At which biaxial strain in the (100) plane does the density of MgZnO2 (P-4m2) reach 4.087 g/cm³, within 0.010 g/cm³? We answer this with PBE+rVV10L calculations in VASP 6.6.1. We can only run the calculation at -2, -1, 0, +1 and +2 %. No other settings are available.

We start at -1 %. The result is 4.205 g/cm³. With the value too high, and knowing that stretching a crystal usually lowers its density, we choose 0 %. This run gives 4.157 g/cm³. We draw a straight line through the last two results. It meets the target near +1.5 %. We run at +1 %, the closest setting, and get 4.110 g/cm³. The step helped, but too little. A run further on, at +2 %, gives 4.061 g/cm³. So none of the available settings works. The results for the neighbours +1 % and +2 % enclose 4.087 g/cm³, yet both lie outside the tolerance. The nearer one is +1 %, with 4.110 g/cm³. A straight line through both results reaches 4.087 g/cm³ near +1.5 %.